**Pressure required for a given mean nearest-neighbour distance in WMoTeSe3 (P3m1)**

At what pressure does the mean nearest-neighbour distance of WMoTeSe3 (P3m1) come to 2.559 Å, within 0.001 Å? Calculations with PBE+D3(BJ) in VASP answer this. The runs are restricted to 0, 1.5, 3 and 4.5 GPa.

At 3 GPa the result is 2.554 Å. The result is too low, and because pressure usually brings the atoms closer together, the correction points toward 1.5 GPa. The run there gives 2.559 Å. As this lies within the tolerance, no further runs are needed. The search took two runs.